We wanted to find the pressure at which BaSnO3 (cubic perovskite) had a minimum optical phonon frequency of 121 cm⁻¹, give or take 2 cm⁻¹. For that we ran PET-OMAD-S in UPET. Only the settings 0, 5, 10 and 20 GPa are admissible for the calculations.

Our first try was at 5 GPa, which came out at 133 cm⁻¹. The value was above the target, but a single point did not show the direction, so we tried 0 GPa next and got 120 cm⁻¹. That fell inside the tolerance, and we were done after two runs. Interpolated between the runs, the exact value of 121 cm⁻¹ sat at about 0.38 GPa.